This search uses r2SCAN+D3(BJ) in VASP to find out at which share of Hf replaced by Zr the band gap of Hf3Te2Se2S2 (C2) comes to 0.36 eV, within 0.01 eV. For this, the options are 0, 33.3, 66.7 and 100 %, with nothing outside that list.

The search opens with a run at 33.3 %. The result is 0.48 eV. This is too high, and the right direction is not yet known. At 0 %, the second run gives 0.54 eV.

A straight line through the last two runs reaches the target at about 100 %. The nearest available setting is 100 %, which gives 0.36 eV. That falls within tolerance, which finishes the search in three runs.